# Step by step: matching a target electron affinity among films that contain selenium

Among 13 films that contain selenium, we look for one whose electron affinity comes to 2.64 eV, allowing 0.05 eV either way. We calculate the electron affinity with PBE in GPAW with local orbitals, one crystal at a time. These calculations did not relax the structures themselves. The structures had already been relaxed with PBEsol.

Here are the candidates together with their band gaps, taken from earlier calculations.

```
candidate,crystal structure,film,band gap (eV)
Cu2GeSe3(100),Imm2,4.0 Å,0.57
Pb3TeSe2(010),P2_1/m,6.6 Å,0.54
GaCuSe2(110),I-42d,9.8 Å,1.11
Si5Se2O8(001),–,"9 Å, Se at the surface",2.60
OsSbSe(010),P2_1/c,12.6 Å,0.24
ZrHfSe4(100),I-4m2,10.5 Å,0.44
InCuSe2(110),I-42d,8.2 Å,0.71
PbSe(001),rock salt,15.3 Å,0.66
SnPbSe2(11-20),R-3m,8.5 Å,0.81
Cd2TeSe(11-20),P3m1,4.4 Å,2.43
NaBiSe2(11-20),R3m,9.8 Å,1.36
NaBiSeS(11-20),R3m,4.1 Å,2.14
ZnCdSe2(11-20),P3m1,8.3 Å,1.86
```

Let us use what is already known about films that contain selenium. For these crystals, earlier results show that a larger band gap mostly comes with a smaller electron affinity, and this helps us decide which candidate to try. Our first choice is Cu2GeSe3(100), and the calculation gives 3.80 eV. To bring the value down, a crystal with a larger band gap is needed. NaBiSeS(11-20), with a band gap of 2.14 eV, gives 2.67 eV. That is within the tolerance, which means we have found the crystal we wanted.